Which pressure gives VPtS4 (P2/m) the wanted density

Target: a density of 6.074 g/cm³ for VPtS4 (P2/m), within 0.010 g/cm³. The pressure is varied. Runs use PBE+D3(BJ) in the unnamed plane-wave code. Runs are available only at 0, 0.5, 1 and 2 GPa.

Run 1 at 2 GPa gives 6.180 g/cm³. Current value: too high. It is known that pressure raises the density. That points to 0.5 GPa, which gives 6.020 g/cm³.

A straight line through the last two runs reaches the target at about 1.01 GPa. The nearest setting available is 1 GPa. It gives 6.077 g/cm³. This meets the target of 6.074 g/cm³. No further runs.